Search among 14 crystals that contain potassium for a formation energy of -2.71 eV/atom (tolerance 0.07 eV/atom). Each candidate run separately, MACE-MPA-0 in MACE 0.3.16.

From earlier calculations, volume per atom is already available for each candidate:

| candidate | structure | volume per atom (Å³) |
|---|---|---|
| K3I2Br | P-3m1 | 43.3 |
| K2SnPbCl6 | P4/mmm | 35.8 |
| K5AgS3 | P-62m | 33.1 |
| KNaTaNbO6 | Pmmm | 13.0 |
| KAlGeO4 | P6_3 | 16.1 |
| KZn4BiO3 | P-6m2 | 19.3 |
| KLaHf2Se6 | P4/mmm | 28.0 |
| KAsO2 | R-3m | 14.7 |
| KLiBi2O6 | R3 | 14.4 |
| KNbO3 | cubic perovskite | 13.4 |
| KScSn2O6 | P4/mmm | 13.1 |
| RbKTa2O6 | Amm2 | 13.4 |
| KYZr2O6 | P4/mmm | 14.2 |
| KTlPb2I6 | Amm2 | 44.1 |

Guide for the search: in earlier results for crystals that contain potassium, formation energy mostly rises with volume per atom, a larger volume per atom going with a higher formation energy.

1. First candidate: KAsO2. Formation energy: -1.17 eV/atom.
2. Above target, so smaller volume per atom next: KNaTaNbO6, volume per atom 13.0 Å³, gives -2.69 eV/atom.

Accepted as the crystal looked for. Total: two runs.